## Transverse strain of KNaZn2F6 (Fm-3m) as a function of strain along [001] under uniaxial stress

The question is at which strain along [001] under uniaxial stress the transverse strain of KNaZn2F6 (Fm-3m) comes to 0.373 % to within 0.070 %. It is answered by calculations with PW91 in SIESTA. Calculations can be carried out at the following settings only: -3, -1.5, +1.5 and +3 %.

Starting at -3 %, the calculation yields 0.699 %. The current result is too high. It is known that a crystal that is stretched in one direction usually shrinks across it, so the search moves to +1.5 %, where the value is -0.405 %. A straight line through the last two runs reaches the target at about -1.7 %. The nearest available setting is -1.5 %, which gives 0.351 %. The result agrees with the target of 0.373 % to within the tolerance, so the search is complete after three runs.